This entry records the search for a crystal, among 14 crystals of four elements, with a formation energy of -0.80 eV/atom, within 0.10 eV/atom. The formation energy is calculated with PBEsol in the unnamed plane-wave code, one candidate at a time. The following table lists the mean nearest-neighbour distance of the candidates, taken from previous calculations.

| candidate | structure | mean nearest-neighbour distance (Å) |
|---|---|---|
| Gd2GaAu2Sb | P-6m2 | 2.7922 |
| Zr3Hf2VN6 | C2 | 2.2110 |
| Zr3HfNb2N6 | P3m1 | 2.2331 |
| Y2TaP3O | Immm | 2.3858 |
| Na3LiNb4O12 | C2 | 1.9766 |
| Ti3Nb3Al2C4 | P-3m1 | 2.2484 |
| Y2AlRe2Sb | Amm2 | 2.7165 |
| Ag2Bi2SeS3 | R-3m | 2.7553 |
| V4Fe7RhSi4 | P-43m | 2.3973 |
| YScAl2O6 | P-3m1 | 1.9203 |
| Sc4GaInN6 | Pm | 2.1966 |
| Ti6Co2NiW3 | Cmmm | 2.6084 |
| GaIn3Sb3N | Pmm2 | 2.5364 |
| La2TiInO6 | P4/mmm | 2.1323 |

For crystals of four elements, previous results show a tendency for the formation energy to be higher where the mean nearest-neighbour distance is larger. This is used to guide the search.

The initial calculation, for YScAl2O6, returns -3.31 eV/atom. This lies below the target. With its larger mean nearest-neighbour distance of 2.6084 Å, Ti6Co2NiW3 is calculated next and gives -0.21 eV/atom. The straight line defined by the last two results meets the target at a mean nearest-neighbour distance of approximately 2.4774 Å. The next calculation is therefore for GaIn3Sb3N, whose mean nearest-neighbour distance of 2.5364 Å is the closest available, and it gives 0.14 eV/atom. Contrary to expectation, GaIn3Sb3N gives a value further from the target. The mean nearest-neighbour distance is evidently not the only factor, and the search proceeds. With the value too high, Ti3Nb3Al2C4 is chosen next for its smaller mean nearest-neighbour distance of 2.2484 Å. The calculation returns -0.77 eV/atom. This crystal therefore meets the target of -0.80 eV/atom within the tolerance and is the one sought.